# Matching a target ionisation energy among films with (10-10) faces

The question is which of the 12 films with (10-10) faces reaches an ionisation energy of 4.34 eV within 0.10 eV. Each candidate gets its own calculation with PBEsol in GPAW 26.7.0. Earlier calculations give the band gap for each candidate. They are listed below.

```
candidate,crystal structure,film,band gap (eV)
MgZn5O6(10-10),P31m,4.9 Å,1.92
SiGe(10-10),P6_3mc,"6.8 Å, H-capped",0.92
SiGe2Sn(10-10),P6_3mc,"14.3 Å, H-capped",0.29
BN(10-10),wurtzite,13.2 Å,3.76
LiBr(10-10),wurtzite,10.7 Å,4.87
Mg2ZnO3(10-10),P-3m1,5.2 Å,1.33
SnO2(10-10),P3_121,7.6 Å,1.38
MgZnSe2(10-10),P6_3mc,7.1 Å,1.58
CdPb2SeS2(10-10),P-3m1,10.7 Å,0.54
Cs5RbCl6(10-10),P-3m1,8.4 Å,3.51
Sn2PbSe2S(10-10),P-3m1,7.3 Å,0.44
GeC(10-10),wurtzite,"11.2 Å, H-capped",2.51
```

In films with (10-10) faces, band gap and ionisation energy mostly rise together, according to earlier results. So a larger band gap points to a higher ionisation energy. This guides the choice.

1. The search starts with SiGe(10-10). The result is 4.54 eV.
2. Since this exceeds the target, the search moves to a smaller band gap. CdPb2SeS2(10-10) has 0.54 eV and gives 4.97 eV.
3. This is a step away from the target, contrary to the rule of thumb. The band gap of CdPb2SeS2(10-10) did not predict it well. The search continues. With the value too high, SiGe2Sn(10-10) follows, with a smaller band gap of 0.29 eV. It yields 4.28 eV.

Its value meets the target of 4.34 eV. This is the crystal that was looked for.